# Searching crystals of space group I4mm for a chosen formation energy

The aim was to find, among 11 crystals of space group I4mm, one whose formation energy is -0.4351 eV/atom to within 0.1000 eV/atom, calculating candidates one after another with PBEsol in Quantum ESPRESSO 7.5.

Earlier calculations provide the mean nearest-neighbour distance for the candidates, as summarised in the table.

\begin{tabular}{lr}
\hline
candidate & mean nearest-neighbour distance (Å) \\
\hline
LaScPbO4 & 2.133 \\
Sr3NbGaO7 & 2.083 \\
BaCuPbO4 & 2.104 \\
YAlGaN3 & 2.009 \\
MoSiGe & 2.614 \\
AlCoPt & 2.508 \\
InCuAg & 2.724 \\
BaHfCuO4 & 2.076 \\
ZrHfCrN3 & 2.110 \\
SrMgTi2O6 & 1.934 \\
Ba3HfTiO7 & 2.194 \\
\hline
\end{tabular}

Earlier results for crystals of space group I4mm show that those with a larger mean nearest-neighbour distance mostly have a higher formation energy, which guides the choice among these candidates.

A first calculation for BaHfCuO4 yields a formation energy of -2.3714 eV/atom. The value is below the target, and the next candidate therefore has a larger mean nearest-neighbour distance. For AlCoPt, with 2.508 Å, the result is -0.4485 eV/atom. This is within the tolerance, so the crystal sought has been found after two runs.